# Matching a target surface energy among films that contain phosphorus

The task is to find, among 16 films that contain phosphorus, one with a surface energy of 0.58 J/m² ± 0.07 J/m². Candidates are calculated one by one with MACE-MPA-0+D3(BJ) in MACE.

The table below gives the mean nearest-neighbour distance of each candidate, taken from earlier calculations.

| candidate | crystal structure | film | mean nearest-neighbour distance (Å) |
|---|---|---|---|
| BaPSe3(010) | P2_1/c | 8.1 Å | 2.427 |
| Al5As3P2(11-20) | R3m | 5.9 Å | 2.368 |
| In5AsP4(100) | Imm2 | 6.4 Å | 2.537 |
| AsP(11-20) | R3m | 16.3 Å | 2.353 |
| Al2SbP(11-20) | P3m1 | 8.2 Å | 2.411 |
| GaIn2AsP2(100) | Imm2 | 8.3 Å | 2.432 |
| AgP2(001) | P2_1/c | 3.6 Å | 2.249 |
| Mg2Be4P3N(010) | Cm | 3.5 Å | 1.957 |
| Al4GaP5(100) | Imm2 | 3.9 Å | 2.307 |
| NbP(110) | I4_1md | 7.0 Å | 2.440 |
| Cd2PCl(11-20) | P3m1 | 4.3 Å | 2.512 |
| AlP(11-20) | wurtzite | 9.6 Å | 2.322 |
| BP(110) | zinc blende | 11.2 Å | 1.906 |
| Al3As2P(010) | Imm2 | 11.9 Å | 2.376 |
| Ga2PN(100) | Pmn2_1 | 7.0 Å | 1.996 |
| In2AsP(11-20) | P3m1 | 8.6 Å | 2.560 |

Among films that contain phosphorus, those with a larger mean nearest-neighbour distance mostly have a lower surface energy. Earlier results show this. The search uses it.

First comes NbP(110), with a surface energy of 2.67 J/m². This is above the target. A candidate with a larger mean nearest-neighbour distance is needed, and In2AsP(11-20) (2.560 Å) is chosen. It gives 0.65 J/m². This crystal is the one sought. No further candidates need checking.